**Locating the strain along [11-20] under uniaxial stress at which SiSn (P-3m1) attains a given uniaxial stress**

To establish the strain along [11-20] under uniaxial stress that gives SiSn (P-3m1) a uniaxial stress of −1.281 GPa (tolerance 0.200 GPa), a series of HSE06 calculations was performed with VASP. Runs are available at -2, -1, +1 and +2 % and at no other settings.

We began at −2 %, which yielded −2.399 GPa. The current result was too low, and given that more stretching needs more tensile stress, the appropriate next setting was +1 %. This run returned 1.141 GPa. The last two results, joined by a straight line, point to about −1.1 %. A calculation at the nearest available setting, −1 %, gave −1.168 GPa. With this value inside the tolerance, the search was concluded.